The question is which biaxial strain in the (001) plane brings the minimum direct gap of Zr2SiGeO8 (I-4) to 6.61 eV, within 0.03 eV. It is answered by HSE06@PBE calculations carried out with GPAW 26.7.0. The crystal structures had been relaxed with PBEsol before these calculations. Runs are available at -3, -2, -1 and 0 % and at no intermediate or further settings.

At 0 %, the first calculation gives 6.38 eV. The first run used a setting at one end of the available range, and the result was too low. Only settings on one side are therefore left, and -1 % was run next. It gave 6.54 eV. Continuing in the same direction to -2 % gives 6.71 eV, as the previous step was too short. No available setting meets the target. The neighbouring settings -2 % and -1 % give results on either side of 6.61 eV, both outside the tolerance. -1 % comes closest with 6.54 eV, and linear interpolation places the target at about -1.4 %.